Target: electron affinity of 3.40 eV (tolerance 0.10 eV). Candidates: 12 films that contain oxygen. Method: PBEsol, SIESTA 5.4.2, one candidate per run. The band gap of each candidate is known from earlier calculations:

```
candidate	crystal structure	film	band gap (eV)
LiInO2(11-20)	R-3m	4.8 Å	1.07
MgSnO2(010)	P2_1/m	3.6 Å	1.71
NaIO4(001)	I4_1/a	8.8 Å	1.68
Ba2LaNbO6(010)	C2/m	12.1 Å	2.98
Mg2ZnCdO4(110)	P4mm	11.0 Å	1.12
LiAlO2(001)	P4_12_12	9.4 Å	3.83
NaTaO3(001)	Pnma	5.5 Å	3.46
ZrO2(100)	P4_2/nmc	9.0 Å	2.98
AlGaO3(001)	C2/m	22.2 Å	1.90
HfO2(100)	–	9 Å, Hf at the surface	3.31
Hf2Ti2SeO7(100)	–	12 Å, Se at the surface	1.26
Li2TaNbO6(010)	Amm2	13.1 Å	3.27
```

The choice of the next candidate follows a trend seen in earlier results for films that contain oxygen: a larger band gap mostly comes with a smaller electron affinity. Candidate 1: Ba2LaNbO6(010), result 1.73 eV. Too low. Next candidate with a smaller band gap: MgSnO2(010) (1.71 eV), result 2.89 eV. Linear estimate from the last two results: band gap ≈ 1.15 eV. Nearest remaining candidate: Mg2ZnCdO4(110) (1.12 eV), result 3.44 eV. This crystal fits the search, which ends after three runs.